## Share of Sb replaced by As as a means to set the lattice parameter b of Mg3Sb2 (P-3m1)

This search seeks the share of Sb replaced by As at which the lattice parameter b of Mg3Sb2 (P-3m1) equals 4.48 Å within 0.01 Å, computed with PBE in VASP 6.6.1. Calculations are available only at 0, 25, 50, 75 and 100 %.

Starting at 100 % gives 4.30 Å. The first run, at an extreme setting, gave a value too low, so only settings on one side remain. 75 % is next and gives 4.32 Å.

Continuing beyond the last setting to 50 % gives 4.48 Å. The result lies within tolerance, so the search stops after three runs.